Goal: find the biaxial strain in the (0001) plane at which the strain normal to the plane of Pt3Ru5 (P-6m2) reaches -0.73 %, within 0.20 %. We run r2SCAN calculations in VASP 6.6.1. The only settings we can calculate are -2, -1, +1 and +2 %.

First run at -1 %: 0.80 %. The current value is too high. Because a crystal that is stretched in a plane usually gets thinner across it, the search continues with +2 % and gets -1.64 %. A straight line through the last two runs reaches the target at about +0.9 %. The nearest available setting is +1 %, and it gives -0.82 %. This is within the tolerance, so the search stops here.

All runs so far appear here in order:

```
strain (%)	normal strain (%)
-1	0.80
2	-1.64
1	-0.82
```